One candidate at a time, rev-vdW-DF2 calculations in VASP 6.6.1 are used to find which of 8 crystals that contain bromine reaches a band gap of 1.3 eV, to within 0.1 eV. The table below lists the formation energy for each candidate, as obtained in earlier calculations.

```
candidate,structure,formation energy (eV/atom)
InAuBrCl,Amm2,-0.5305
Cr2PIBr2,Pmm2,-0.4255
ZrBr4,P2/c,-1.6813
MnZnBr4,P2/m,-1.0054
In2BrCl,Amm2,-0.9168
Ge2PBr,Pmn2_1,-0.2849
HfMnBr2O2,Pmm2,-2.2035
Mn2As3P2BrCl2,Cm,-0.2848
```

In earlier results for crystals that contain bromine, the band gap is mostly smaller where the formation energy is higher. This was taken as a guide for the search among crystals that contain bromine. Starting with In2BrCl, a band gap of 1.1 eV is obtained. To raise the value, MnZnBr4 is calculated (formation energy -1.0054 eV/atom, lower): 1.3 eV. This crystal is the one sought, and the search ends here.